The mean nearest-neighbour distance of InCuSeS (P1) and the share of Se replaced by Te that delivers it

At what share of Se replaced by Te does the mean nearest-neighbour distance of InCuSeS (P1) reach 2.3950 Å, to within 0.0020 Å? Calculations with PET-OMat-S+D3(BJ) in UPET 0.3.1 answer the question. The choice is limited, as the calculations can be carried out only at 0, 25, 50, 75 and 100 %.

We begin at 50 %, which yields 2.3885 Å.

This is below the target, but one run alone cannot say in which direction to move. A second run at 25 % gives 2.3779 Å.

The linear estimate from the two latest runs is about 65 %. Running at 75 %, the nearest possible setting, gives 2.3964 Å.

That is within the tolerance, so the search stops here.